# A worked search: phonon-limited resistivity at 300 K across crystals that contain indium

The task is to find a crystal with a phonon-limited resistivity at 300 K of 21 μΩ cm among 10 crystals that contain indium. A result within 1 μΩ cm counts. We run r2SCAN in the unnamed plane-wave code, one candidate at a time.

We already know the Drude plasma energy of every candidate from earlier calculations. Here they are.

| candidate | structure | Drude plasma energy (eV) |
|---|---|---|
| InAg5 | R32 | 7.25 |
| In3Ni2Ag | Cmmm | 5.56 |
| LiInSn | half-Heusler | 8.01 |
| In4NiPd | P4/mmm | 7.36 |
| InAg2Au | P4/mmm | 8.49 |
| Sc3InN | Pm-3m | 2.95 |
| Y3InO | Pm-3m | 3.84 |
| Mg2InN | R-3m | 5.10 |
| In3Rh2 | P-3m1 | 5.58 |
| InCu2 | P4/nmm | 9.41 |

Among crystals that contain indium, a higher Drude plasma energy mostly goes with a lower phonon-limited resistivity at 300 K. This guides our choice. We start with InCu2. The result is 5 μΩ cm. With the result below the target, the search moved to In3Rh2, whose Drude plasma energy is lower at 5.58 eV, and obtained 15 μΩ cm. A linear estimate from the last two results points to a Drude plasma energy near 3.28 eV. The closest remaining candidate is Sc3InN, with 2.95 eV. Its result is 21 μΩ cm. That is our crystal. In total we made three runs.